For InP (wurtzite), the question is which strain along [0001] under uniaxial stress gives a minimum direct gap of 0.393 eV within 0.020 eV. It is answered with PBE calculations, run in Quantum ESPRESSO 7.5. The choice is limited to 0, +1.5, +3 and +4.5 %, since these are the only settings at which runs can be made.

The result of the first run, at 0 %, is 0.498 eV. The search began at the edge of the available settings, where the result came out too high. This leaves one direction open, and the run with +3 % gives 0.280 eV.

A straight line through the last two runs reaches the target at about +1.4 %. The nearest available setting is +1.5 %, which gives 0.393 eV. At +1.5 %, the value of 0.393 eV meets the target of 0.393 eV, after three runs.